To find a crystal with a mean nearest-neighbour distance of 2.45 Å (tolerance 0.03 Å) among 9 crystals that contain fluorine, we calculated candidates individually with PBEsol in GPAW 26.7.0.

The table below lists the known mean atomic mass of each candidate.

```
candidate	structure	mean atomic mass (u)
Ba4I3ClF4	I4mm	87
Cs2CrF6	Fm-3m	48
PbIF	P4/nmm	118
BaSrPb2HF7	Amm2	64
CaZn3F8	Pm-3m	32
CuF2	rutile	34
ZrNF	P-43m	41
VF2	rutile	30
BaHgCl2F2	R-3m	74
```

The choice of the next candidate was based on earlier results for crystals that contain fluorine, in which a higher mean atomic mass mostly accompanies a larger mean nearest-neighbour distance.

1. With Ba4I3ClF4 as the first candidate, the mean nearest-neighbour distance is 2.92 Å.
2. With the value above the target, we turned to Cs2CrF6, whose mean atomic mass is lower at 48 u, giving 2.13 Å.
3. Assuming a linear relation between the last two points, the target corresponds to a mean atomic mass of roughly 64 u. Among the candidates left, BaSrPb2HF7 is closest at 64 u, and it yields 2.46 Å.

This crystal is therefore the one sought, and the search ended after three runs.